A value of the share of Rb replaced by Li is sought for which RbI (rock salt) has a mean nearest-neighbour distance of 3.4962 Å, within 0.0300 Å. The mean nearest-neighbour distance is calculated with PBEsol using VASP. Runs are limited to the following settings: 0, 25, 50, 75 and 100 %.

A first calculation is made at 75 %, with the result 3.2334 Å.

The value is below the target, and the direction of change is not yet known, so 50 % is tried next. It gives 3.4083 Å.

The last step went in the right direction but not far enough, so 25 % is tried next. It gives 3.5444 Å.

Although the target of 3.4962 Å lies between the results for the adjacent settings 25 % and 50 %, both results are outside the tolerance, and the search is closed without a match. The closest value, 3.5444 Å, is obtained at 25 %. Interpolating linearly between the two results gives about 34 % for the target.